**Finding the thickness of a film with (100) faces that sets the mean nearest-neighbour distance of NiAs2 (Pnnm)**

We wish to know the thickness of a film with (100) faces at which the mean nearest-neighbour distance of NiAs2 (Pnnm) comes to 2.294 Å, give or take 0.003 Å. Calculations with r2SCAN, carried out in VASP, will settle the question. We are restricted to the settings 4.7, 7.1, 9.5 and 11.8 Å, since runs are possible at these and at no others.

We begin at 4.7 Å and obtain 2.252 Å.

With the first run made at a limit of the range and its value too low, settings on only one side are left for consideration. 7.1 Å is selected next. The result is 2.286 Å.

Not far enough yet, although the direction is right. A run further on, at 11.8 Å, returns 2.305 Å.

With the target bracketed by 7.1 Å and 11.8 Å, the next trial is at 9.5 Å, which returns 2.293 Å.

The target is reached at 9.5 Å, where the value is 2.293 Å, after four runs.